Question: which of 11 point defects in crystals that contain titanium reaches a change in volume per atom of 1.614 %, within 0.200 %? Candidates are taken one by one and calculated with rev-vdW-DF2 in VASP 6.6.1. Earlier calculations give the following values of distance to the site's neighbours for the candidates.

\begin{tabular}{lrrr}
\hline
candidate & crystal structure & defect & mean distance to neighbours (Å) \\
\hline
TiPtSe2S2 & P-3m1 & P-doped, cell of 24 atoms & 2.481 \\
TiMoTe2S2 & P-6m2 & In-doped, cell of 24 atoms & 2.976 \\
Ti & hcp & 5.56\% Sr & 3.050 \\
TiWTe4 & P-6m2 & Br-doped, cell of 24 atoms & 2.634 \\
Ti3MoTe4Se4 & P3m1 & 25\% Bi & 3.063 \\
Ti2TaMoSe8 & Pmm2 & Hf-doped, cell of 24 atoms & 2.638 \\
TiSe2 & CdI2 type & S-doped, cell of 27 atoms & 2.417 \\
TiNb2C3 & P-3m1 & 16.7\% N & 2.232 \\
Ti2TeSe3 & P3m1 & As-doped, cell of 24 atoms & 2.523 \\
TiSn2Se2S4 & P3m1 & 12.5\% Al & 2.521 \\
Ti2SnS6 & P-31m & In-doped, cell of 27 atoms & 2.607 \\
\hline
\end{tabular}

In previous results for point defects in crystals that contain titanium, the change in volume per atom is mostly larger when the distance to the site's neighbours is larger. That trend guides which candidate to try.

For Ti with 5.56% Sr, the first candidate, the result is 5.184 %. Above the target. Next is In-doped Ti2SnS6, with a distance to the site's neighbours of 2.607 Å, which is smaller. The calculation gives 1.606 %. That matches the target 1.614 % within the tolerance, and the search ends after two runs.